# What share of Te replaced by Se brings Bi3SbTe4S2 (Cm) to the wanted lattice parameter b

At which share of Te replaced by Se does the lattice parameter b of Bi3SbTe4S2 (Cm) reach 4.306 Å, within 0.009 Å? Calculations with optB88-vdW in CP2K 2026.2 answer this. We are restricted to runs at 0, 25, 50, 75 and 100 %.

Starting at 50 %, we obtain 4.253 Å.

The value is below the target. With only one run, the direction is not yet known, so we try 25 % as well and obtain 4.309 Å.

Since this value lies within the tolerance, no further run is needed.

If we interpolate between the runs, exactly 4.306 Å corresponds to about 26.3 %.